### Choosing the strain along [100] under uniaxial stress that gives LiScAs2O7 (C2) a target density

Using UPET and PET-OMAD-S, we search for the strain along [100] under uniaxial stress at which LiScAs2O7 (C2) reaches a density of 3.70 g/cm³ within 0.01 g/cm³. Calculations are available only at the following settings: -2.4, -1.2, 0, +1.2 and +2.4 %.

The first run, at 0 %, gives 3.75 g/cm³. Recall that stretching a crystal usually lowers its density. The value so far being too high, the next run takes +1.2 %, and the result is 3.72 g/cm³. The linear estimate from the last two runs is about +2.0 %. Taking the nearest setting, +2.4 %, we find 3.70 g/cm³. We have reached the target of 3.70 g/cm³ within the tolerance, so we stop.